Adjusting the volume per atom of Sr2Pb2SO3 (Fmm2) by biaxial strain in the (001) plane

This section follows a search for the biaxial strain in the (001) plane at which the volume per atom of Sr2Pb2SO3 (Fmm2) equals 21.369 Å³ within 0.010 Å³, using rev-vdW-DF2 in VASP. The calculations can only be run at the following settings: -1.6, -0.8, 0, +0.8 and +1.6 %.

Our first run is at +0.8 %. It gives 21.261 Å³. As stretching a crystal usually gives it more volume, and the present value is too low, the search moves towards +1.6 %. With this setting we obtain 21.374 Å³. Since this lies within the tolerance, no further runs are needed. In total the search took two runs. By interpolation between the runs, exactly 21.369 Å³ corresponds to about +1.565 %.